## Pressure required for a specified volume per atom in ScAuGe (P6_3mc)

The task is to determine the pressure that brings the volume per atom of ScAuGe (P6_3mc) to 17.937 Å³ within 0.090 Å³. All runs use r2SCAN in GPAW. Runs are available only at the following settings: 0, 5, 10 and 15 GPa.

Run 1 at 0 GPa: 18.718 Å³. Pressure lowers the volume per atom. With the value too high, this points to 10 GPa as the next setting. Result: 17.345 Å³. From a straight line through the two latest results, the target falls at roughly 5.7 GPa. The closest available setting is 5 GPa. It yields 17.961 Å³. This is within tolerance of the target, and the search ends.

Runs described above, in the order in which they were made:

```
pressure (GPa)  volume per atom (Å³)
0                             18.718
10                            17.345
5                             17.961
```